The task: find, among 15 crystals with the zinc-blende structure, a crystal whose maximum zone-centre phonon frequency without LO shift is 648 cm⁻¹, within 20 cm⁻¹. Each candidate gets its own PET-OMAD-S calculation in UPET.

The next table collects the mean nearest-neighbour distance for each candidate, as found in earlier calculations.

| candidate | mean nearest-neighbour distance (Å) |
|---|---|
| TiGe | 2.498 |
| TaC | 2.075 |
| BN | 1.561 |
| BeTe | 2.431 |
| HgS | 2.543 |
| GeC | 1.976 |
| CdTe | 2.813 |
| CuBr | 2.419 |
| WC | 2.020 |
| BeSe | 2.222 |
| GePb | 2.738 |
| SiSn | 2.595 |
| BaO | 2.555 |
| SiGe | 2.397 |
| BAs | 2.069 |

The choice follows a trend seen in earlier results for crystals with the zinc-blende structure. Those with a larger mean nearest-neighbour distance mostly have a lower maximum zone-centre phonon frequency without LO shift.

1. We start with SiSn, whose maximum zone-centre phonon frequency without LO shift comes out at 339 cm⁻¹.
2. Since the value lies below the target, we move to a smaller mean nearest-neighbour distance and take BeSe, at 2.222 Å. It yields 507 cm⁻¹.
3. A straight line through the last two results puts the target at a mean nearest-neighbour distance of about 1.909 Å. Of the candidates left, GeC comes nearest (1.976 Å), and it gives 656 cm⁻¹.

So this is the crystal we want. The search takes three runs in total.